## Determination of the biaxial strain in the (0001) plane at which ScIn3O6 (R3) reaches a target mean nearest-neighbour distance

This search determines the biaxial strain in the (0001) plane that brings the mean nearest-neighbour distance of ScIn3O6 (R3) to 2.1272 Å, within 0.0010 Å. Calculations use MACE-MPA-0 and are performed in MACE 0.3.16. Runs are available only at the following settings: -0.8, 0, +0.8 and +1.6 %.

At +1.6 %, the calculated value is 2.1447 Å. As stretching a crystal usually moves its atoms apart, a value that is too high indicates on which side to continue. The next run uses 0 % and yields 2.1270 Å. The result agrees with the target of 2.1272 Å within the tolerance. The search is complete after two runs. An interpolated estimate for reaching exactly 2.1272 Å is +0.018 %.